Which of 16 oxygen-doped crystals that contain nitrogen has a substitution energy of -0.83 eV, within 0.10 eV? The substitution energy is calculated with r2SCAN in the unnamed plane-wave code, one candidate at a time. For each candidate, the change in volume per atom from earlier calculations is as follows.

| candidate | crystal structure | defect | change in volume (%) |
|---|---|---|---|
| Zr5HfN6 | P2/m | O-doped, cell of 24 atoms | 0.10 |
| Ti6C5N | C2/m | O-doped, cell of 36 atoms | -0.23 |
| Ta2W2CN3 | P3m1 | O-doped, cell of 32 atoms | 0.65 |
| Ga6PN5 | Cm | O-doped, cell of 24 atoms | 1.31 |
| Ca2InN | Cmcm | O-doped, cell of 32 atoms | -1.20 |
| Zr4Hf3N7 | C2/m | O-doped, cell of 28 atoms | 0.03 |
| ZrHf2Ta3N6 | P3m1 | O-doped, cell of 48 atoms | 0.15 |
| Ta5NbN3 | Cm | O-doped, cell of 27 atoms | 0.18 |
| WN | wurtzite | O-doped, cell of 36 atoms | -0.11 |
| NbMo3C2N2 | P3m1 | O-doped, +1.2% biaxial strain in the (0001) plane, cell of 32 atoms | 0.15 |
| Sc3HfN4 | Pm-3m | O-doped, cell of 32 atoms | -0.12 |
| ScInN2 | P4/mmm | O-doped, cell of 32 atoms | 0.10 |
| Ti2CN | R-3m | O-doped, cell of 28 atoms | 0.25 |
| Zr2HfTi2N5 | Cm | O-doped, cell of 30 atoms | 0.09 |
| ZrHfTiN3 | Imm2 | O-doped, cell of 30 atoms | 0.23 |
| Sc2GaIn2N5 | R3m | O-doped, cell of 40 atoms | -0.01 |

Earlier results for oxygen-doped crystals that contain nitrogen show that those with a larger change in volume per atom mostly have a higher substitution energy. This guides the choice here. For O-doped Ta5NbN3, the first candidate, the result is -0.36 eV. Above the target. A smaller change in volume per atom is tried with O-doped Sc2GaIn2N5 (-0.01 %), which gives -2.44 eV. The result falls short, so the search moves to a larger change in volume per atom: O-doped ZrHf2Ta3N6 (0.15 %) yields -0.85 eV. This is the crystal the search was for, and no further candidate is checked.